For MgZrGe2O5 (P3m1), we looked for the biaxial strain in the (0001) plane at which the volume per atom was 15.00 Å³, give or take 0.01 Å³. We ran r2SCAN+rVV10 in the unnamed plane-wave code at one setting after another. We could only run calculations at -0.75, 0, +0.75 and +1.5 %, so we limited the search to these settings.

At 0 %, the first calculation gave 15.10 Å³. We were too high at this stage. Since stretching a crystal usually gives it more volume, we moved to -0.75 %, on the side that should correct this. That run gave 15.00 Å³. This met the target of 15.00 Å³ within the tolerance, so we stopped.